Dependence of the electron affinity of InP (wurtzite) on thickness of a film with (10-10) faces

The thickness of a film with (10-10) faces at which the electron affinity of InP (wurtzite) reaches 3.516 eV, within 0.040 eV, is sought by calculations with LDA in SIESTA. Runs are possible only at the following settings: 3.6, 7.3, 10.9 and 14.6 Å.

A first run is made at 10.9 Å and gives 4.158 eV.

A second run at 3.6 Å is needed, because the first value is too high and one run gives no direction. It yields 3.535 eV.

With this, 3.516 eV is reached within the tolerance, and no further setting is tried.